Using Quantum ESPRESSO 7.5 with PBEsol, we search for the strain along [110] under uniaxial stress giving Li2AlRh (F-43m) a density of 4.51 g/cm³, within 0.01 g/cm³. Any run has to use one of 0, +1.2, +2.4 and +3.6 %.

The first run, at 0 %, gives 4.57 g/cm³.

Next comes +2.4 %, chosen because stretching a crystal usually lowers its density and the value so far is too high. This run gives 4.51 g/cm³. Since this falls within the tolerance, no further run is needed.